Matching a set value of bulk modulus in a screen of crystals of space group P2

Among 8 crystals of space group P2, one with a bulk modulus of 10.05 GPa, within 0.20 GPa, was sought. The bulk modulus was calculated for one candidate at a time with SevenNet at the SevenNet-l3i5+D3(BJ) level. The table below gives the formation energy of each candidate, as obtained in earlier calculations.

```
candidate,formation energy (eV/atom)
HfTiF8,-3.53
HfTiBr8,-1.51
TiSiO4,-2.87
HfSiO4,-3.04
HfTiCl8,-1.81
ScVCl8,-1.49
HfTiI8,-1.14
ZrHfI4Cl4,-1.57
```

Since, for crystals of space group P2, a higher formation energy has mostly been accompanied by a lower bulk modulus in earlier results, candidates are chosen with this in view.

A first calculation for TiSiO4 gave 16.34 GPa.

Since the last result was too high, a candidate with a higher formation energy was taken. For ZrHfI4Cl4 (-1.57 eV/atom), 10.02 GPa was obtained.

This crystal meets the tolerance and is recorded as the result of the search, which required two runs.